The question is at which pressure the maximum zone-centre phonon frequency without LO shift of YNbO4 (Cmmm) reaches 759 cm⁻¹, within 1 cm⁻¹. Calculations with MACE-MPA-0 in MACE are used to answer it. Calculations are available only at 0, 1.5, 3 and 4.5 GPa.

At 0 GPa, the first calculation gives 742 cm⁻¹. The opening run, at an outermost setting, returned a value below the target. All remaining candidates lie on one side of it. The search continues with 1.5 GPa, which gives 751 cm⁻¹. Drawing a straight line through the two latest points places the target near 2.8 GPa. The run is made at 3 GPa, the nearest available setting, and gives 759 cm⁻¹. This lies within the tolerance of the target, and the search ends.